**Screening crystals of three elements by minimum direct gap**

Target: minimum direct gap of 6.851 eV, tolerance 0.300 eV, among 10 crystals of three elements. Minimum direct gap is computed per candidate, using r2SCAN-L in VASP 6.6.1. These calculations start from structures relaxed with HSE06.

Mean atomic mass is already known for all candidates:

```
candidate	mean atomic mass (u)
AlAgTe2 (I-42d)	97.5
HfTi3O8 (Immm)	37.5
LiNbO3 (R3c)	29.6
Ge4Te3Se (Cm)	94.0
LiBF4 (Cmcm)	15.6
LuSiO (R-3m)	73.0
NaBF4 (Cmcm)	18.3
AlWO4 (C2/m)	45.8
GaInP2 (P3m1)	61.6
AgBF4 (Cmcm)	32.4
```

Guide for the selection: in earlier results for crystals of three elements, mean atomic masses and minimum direct gaps mostly move in opposite directions.

First candidate: AlWO4. Minimum direct gap: 1.353 eV. This lies below the target. A crystal with a lower mean atomic mass is tried next: LiBF4, at 15.6 u. The result is 8.848 eV. Linear estimate: mean atomic mass near 23.6 u. NaBF4, at 18.3 u, is nearest among those left and gives 8.556 eV. Result too high. Next candidate AgBF4, mean atomic mass 32.4 u, higher than before. Result 3.512 eV. Straight-line estimate for mean atomic mass: 23.1 u. Of the remaining crystals, LiNbO3 (29.6 u) comes closest. Result 3.755 eV. After five runs, the search stops here. The trend in the results and the search rule place the wanted mean atomic mass between 18.3 u and 29.6 u, and no untried crystal has a value there. The nearest was NaBF4's, at 8.556 eV.